Finding a crystal with a chosen maximum zone-centre phonon frequency without LO shift among crystals that contain beryllium

Which of 8 crystals that contain beryllium has a maximum zone-centre phonon frequency without LO shift of 528 cm⁻¹, within 20 cm⁻¹? We calculate the maximum zone-centre phonon frequency without LO shift for one candidate at a time, using r2SCAN in VASP 6.6.1.

Each candidate comes with a known mean atomic mass, as listed here.

\begin{tabular}{lrr}
\hline
candidate & structure & mean atomic mass (u) \\
\hline
BeSO4 & I-4 & 17.5 \\
BeO & wurtzite & 12.5 \\
Be4CdSe3S2 & I-4m2 & 44.9 \\
BaBe2As2 & I4/mmm & 61.0 \\
BaBe2P2 & I4/mmm & 43.5 \\
MgBeHg2Te4 & P3m1 & 118.1 \\
MgBePb2As4 & I-4 & 93.4 \\
BeSnP2 & I-42d & 47.4 \\
\hline
\end{tabular}

Earlier results for crystals that contain beryllium show that those with a higher mean atomic mass mostly have a lower maximum zone-centre phonon frequency without LO shift. We use this to guide the choice. We begin with BaBe2P2. Its maximum zone-centre phonon frequency without LO shift comes out as 575 cm⁻¹. We are above the target, so the next crystal should have a higher mean atomic mass. BeSnP2 fits, with 47.4 u, and gives 566 cm⁻¹. The value is above the target. We therefore choose BaBe2As2, which has a higher mean atomic mass of 61.0 u, and obtain 519 cm⁻¹. This crystal meets the target of 528 cm⁻¹. The search took three runs.